Setting the mean nearest-neighbour distance of InP (wurtzite) through the strain along [0001] under uniaxial stress

Here is the question. At which strain along [0001] under uniaxial stress does the mean nearest-neighbour distance of InP (wurtzite) reach 2.5920 Å, within 0.0006 Å? We answer it with GFN1-xTB calculations in tblite. There are runs at -1, 0, +1 and +2 %. Those are the only settings we can use.

At 0 %, the first run gives 2.5880 Å.

The value came out too low. What we know is that stretching a crystal usually moves its atoms apart. So +1 % is the sensible next step. It gives 2.5901 Å.

From a straight line through the last two runs, the target sits at roughly +1.9 %. Running at +2 %, the closest option, gives 2.5922 Å.

This meets the target 2.5920 Å within the tolerance. No more runs are needed.